**Searching crystals of three elements for a crystal with a given maximum zone-centre phonon frequency without LO shift**

Target: a maximum zone-centre phonon frequency without LO shift of 315 cm⁻¹, within 20 cm⁻¹, among 12 crystals of three elements. Each candidate is calculated with PBE in the unnamed code, one after the other. Earlier calculations give the bulk modulus of each candidate, listed below.

| candidate | structure | bulk modulus (GPa) |
|---|---|---|
| InAg3O2 | Pmma | 45.8 |
| ZnCuS2 | P3m1 | 74.9 |
| Ga3InSb4 | Amm2 | 42.0 |
| HfNiO3 | R-3 | 160.0 |
| HfPdBi | I4mm | 85.1 |
| YSc4N5 | I4/mmm | 184.6 |
| TaSO | Cmmm | 169.7 |
| ZrTa2N3 | I4/mmm | 299.1 |
| GaIn5As6 | Cm | 50.1 |
| Hf4SeS7 | R3m | 41.9 |
| Pd2SiGe | P4/mmm | 137.6 |
| Zr3HfO8 | C222 | 174.1 |

The choice of candidate follows a trend from earlier results for crystals of three elements: where the bulk modulus is higher, the maximum zone-centre phonon frequency without LO shift is mostly higher as well.

The first candidate is GaIn5As6, with a maximum zone-centre phonon frequency without LO shift of 222 cm⁻¹. The result is too low, so the next candidate has a higher bulk modulus: ZnCuS2, with 74.9 GPa. It gives 317 cm⁻¹. The result is close enough to the target, and the search stops at this crystal.